### Matching a required mean nearest-neighbour distance within a set of crystals that contain magnesium

Out of 8 crystals that contain magnesium, the search looks for one with a mean nearest-neighbour distance of 2.7694 Å ± 0.0300 Å. Each candidate is calculated in turn with PBE+D4 in CP2K. For every candidate, the mean atomic mass is available in advance, as shown here.

```
candidate,mean atomic mass (u)
Rb4SrMgZn2F12 (I4/mmm),41
MgAuBi (P4/nmm),143
MgTe (NiAs type),76
Mg4ZnCd3Te8 (R3m),95
MgZnO2 (P-4m2),30
KMgF3 (cubic perovskite),24
Mg4Ag3Au (Im-3m),77
MgZn2CdO4 (Amm2),41
```

The choice of candidate is guided by earlier results for crystals that contain magnesium: where the mean atomic mass is higher, the mean nearest-neighbour distance is mostly larger as well. The first calculation, for MgZnO2, yields 1.9917 Å. Too low, so the search moves to a higher mean atomic mass. Mg4ZnCd3Te8, with 95 u, gives 2.7558 Å. This crystal is the one that was sought, and the search ends here.